To find which of 14 crystals that contain gallium reaches a maximum zone-centre phonon frequency without LO shift of 642.15 cm⁻¹ within 20.00 cm⁻¹, candidates are calculated in turn with SevenNet-0 in SevenNet.

The table below gives the mean nearest-neighbour distance of each candidate, taken from earlier calculations.

```json
[
  {"candidate": "Sr2GaAuO4", "structure": "P4/mmm", "mean nearest-neighbour distance (Å)": 2.2507},
  {"candidate": "Ga5Co2Ru3", "structure": "R-3m", "mean nearest-neighbour distance (Å)": 2.5179},
  {"candidate": "AlGa5Sb5P", "structure": "Cm", "mean nearest-neighbour distance (Å)": 2.5860},
  {"candidate": "Mg10GaBi", "structure": "C2", "mean nearest-neighbour distance (Å)": 3.1004},
  {"candidate": "AlGaCoRu", "structure": "P4mm", "mean nearest-neighbour distance (Å)": 2.5103},
  {"candidate": "AlGa3As2P2", "structure": "Cm", "mean nearest-neighbour distance (Å)": 2.4035},
  {"candidate": "V3Ga", "structure": "P6_3/mmc", "mean nearest-neighbour distance (Å)": 2.6118},
  {"candidate": "Eu3GaO", "structure": "Pm-3m", "mean nearest-neighbour distance (Å)": 2.6879},
  {"candidate": "V4GaTe8", "structure": "F-43m", "mean nearest-neighbour distance (Å)": 2.6820},
  {"candidate": "AlGaPN", "structure": "Pmm2", "mean nearest-neighbour distance (Å)": 2.0732},
  {"candidate": "LuYGa2O6", "structure": "P4/mmm", "mean nearest-neighbour distance (Å)": 2.0672},
  {"candidate": "AlGa3In2P6", "structure": "P3m1", "mean nearest-neighbour distance (Å)": 2.4200},
  {"candidate": "ScAl4GaN6", "structure": "P3m1", "mean nearest-neighbour distance (Å)": 1.9271},
  {"candidate": "AlGaAsN", "structure": "P3m1", "mean nearest-neighbour distance (Å)": 2.0517}
]
```

Earlier results for crystals that contain gallium show that those with a larger mean nearest-neighbour distance mostly have a lower maximum zone-centre phonon frequency without LO shift. This trend guides the choice of the next candidate. The search starts with AlGa5Sb5P. Its calculated maximum zone-centre phonon frequency without LO shift is 306.67 cm⁻¹. To raise the value toward the target, we move to a smaller mean nearest-neighbour distance with AlGaPN, whose mean nearest-neighbour distance is 2.0732 Å. Its result is 526.75 cm⁻¹. The value is below the target. The next candidate therefore has a smaller mean nearest-neighbour distance: AlGaAsN, at 2.0517 Å, gives 600.49 cm⁻¹. As the result falls short of the target, we turn to a crystal with a smaller mean nearest-neighbour distance, namely ScAl4GaN6 (1.9271 Å), which yields 795.09 cm⁻¹. In total the search used four runs. By the results obtained and the rule that steered the choice of candidates, the crystal being sought should have a mean nearest-neighbour distance somewhere between 1.9271 Å and 2.0517 Å. Since none of the remaining candidates lies in this range, the search ends without finding one. Among the results, AlGaAsN came closest with 600.49 cm⁻¹.